Tuning the volume per atom of BiTe (P-3m1) by biaxial strain in the (0001) plane

This search determines the biaxial strain in the (0001) plane that gives BiTe (P-3m1) a volume per atom of 33.09 Å³ within 0.04 Å³. Each run is a PBE+D3(BJ) calculation in VASP. Results can be obtained for -3, -2, -1 and 0 %, and for no setting in between or beyond.

At 0 %, the first calculation gives 33.66 Å³. The last result is too high. Given that stretching a crystal usually gives it more volume, the search moves to −2 %. This setting yields 33.09 Å³. With this result the target of 33.09 Å³ is met within the tolerance, after two runs in total.